Task: find which of 13 point defects in crystals that contain molybdenum has a change in volume per atom of 1.67 %, within 0.07 %. The change in volume per atom is calculated for one candidate at a time with rSCAN in VASP. Each candidate's distance to the site's neighbours, as obtained in earlier calculations, is given here.

```
candidate	crystal structure	defect	mean distance to neighbours (Å)
RuMo7N8	P-3m1	14.3% Nb	2.28
W3Mo2Si6Ge4	I4mm	25% As	2.74
Pt2WMo	Pmm2	25% Au	2.80
MoP	WC type	25% Se, −0.8% biaxial strain in the (0001) plane	2.50
MoN	P6_3/mmc	25% O	2.29
TaMoC2	P-6m2	25% Nb	2.27
MoAs2	C2/m	25% Ta	2.83
WMo2	CdI2 type	11.1% Nb, +1.2% biaxial strain in the (0001) plane	2.76
WMo	Cmmm	25% Nb	2.75
NbMoSi2Ge2	Pm	25% In	2.90
Mo4SiGe7	Pm	14.3% Al	2.61
Zr3MoN4	P-6m2	Hf-doped, cell of 32 atoms	2.24
TiMoN2	P-6m2	25% Nb	2.20
```

Among point defects in crystals that contain molybdenum, earlier results show that a larger distance to the site's neighbours mostly goes with a larger change in volume per atom. This guides the choice of candidates. First, TiMoN2 with 25% Nb is calculated. Its change in volume per atom is 1.42 %. To raise the result, TaMoC2 with 25% Nb is tried, with a larger distance to the site's neighbours of 2.27 Å. It gives 0.03 %. The result for TaMoC2 with 25% Nb moved away from the target, against the rule of thumb, so distance to the site's neighbours is not all that counts. The search continues. Next, with a larger distance to the site's neighbours: Mo4SiGe7 with 14.3% Al (2.61 Å), giving 0.03 %. Next, with a larger distance to the site's neighbours: MoAs2 with 25% Ta (2.83 Å), giving 1.82 %. A straight line through the last two results puts the target at a distance to the site's neighbours of about 2.81 Å. Of the remaining candidates, Pt2WMo with 25% Au comes nearest (2.80 Å) and gives 1.62 %. This is the crystal being looked for. The search ends after five runs.